**Finding the pressure that gives PdPtGe2 (Pmn2_1) the wanted lattice parameter b**

The task here is to find the pressure at which PdPtGe2 (Pmn2_1) has a lattice parameter b of 5.830 Å, allowing 0.004 Å either way. The calculations use PBE in SIESTA. I can only run the calculation at the following settings: 0, 2.5, 5 and 7.5 GPa.

At 0 GPa the calculation gives 5.864 Å.

My result is too high at this point. Since pressure usually shortens the lattice parameters, the next setting should be 5 GPa. It gives 5.806 Å.

From the last two runs, a straight line suggests about 2.9 GPa. I take 2.5 GPa, the nearest available setting, which gives 5.830 Å.

That meets the tolerance, and the search is complete.